Among 12 crystals of space group P4/mmm that contain platinum, one with a maximum atomic spin moment of 1.8 μB, within 0.1 μB, is sought. Candidates are calculated one at a time with PBEsol in SIESTA 5.4.2.

Values of density of states near the Fermi level for the candidates, taken from earlier calculations:

| candidate | DOS within 0.2 eV of the Fermi level (states/eV per atom) |
|---|---|
| CrPt | 1.045 |
| Co2NiPt | 1.050 |
| MnFe6Pt | 1.023 |
| Fe6CoPt | 0.591 |
| Co3PdPt2 | 1.157 |
| Mn4Co3Pt | 0.739 |
| MnNi6Pt | 1.495 |
| Fe4CoPt5 | 0.738 |
| Mn5Ni4Pt | 0.637 |
| Fe5Co2NiPt2 | 0.784 |
| Fe3Co4Pt | 0.738 |
| Mn5Co4Pt | 0.727 |

Among crystals of space group P4/mmm that contain platinum, those with a higher density of states near the Fermi level have mostly had a smaller maximum atomic spin moment in earlier results, and the choice of candidates follows this.

First candidate: Mn5Co4Pt, giving 3.3 μB.

This is too high, so a crystal with a higher density of states near the Fermi level comes next: Co3PdPt2, with 1.157 states/eV per atom. It gives 1.9 μB.

This crystal meets the target 1.8 μB within the tolerance and ends the search after two runs.